## Crystals with the cubic Laves structure: identification of a crystal with a specified elastic constant C44

Among 8 crystals with the cubic Laves structure, a crystal with an elastic constant C44 of 40.3 GPa, within 1.0 GPa, was sought. The elastic constant C44 was calculated for one candidate at a time with SevenNet-l3i5 in SevenNet. The table below lists the mean nearest-neighbour distance of each candidate as known from earlier calculations.

| candidate | mean nearest-neighbour distance (Å) |
|---|---|
| LuAl2 | 2.8994 |
| BaAl2 | 3.2029 |
| Li2Lu | 3.0294 |
| NbZn2 | 2.6683 |
| Li2La | 3.2047 |
| HfNb2 | 2.9201 |
| SrAl2 | 3.0978 |
| CaAl2 | 2.9989 |

Among crystals with the cubic Laves structure, a larger mean nearest-neighbour distance has mostly gone with a lower elastic constant C44 in earlier results, and the selection was made accordingly.

The search starts with SrAl2, which gives 20.2 GPa.

This is below the target, so a crystal with a smaller mean nearest-neighbour distance was chosen next: LuAl2, whose mean nearest-neighbour distance is 2.8994 Å. It gives 40.1 GPa.

The result matches the target of 40.3 GPa within the tolerance, so this is the crystal sought.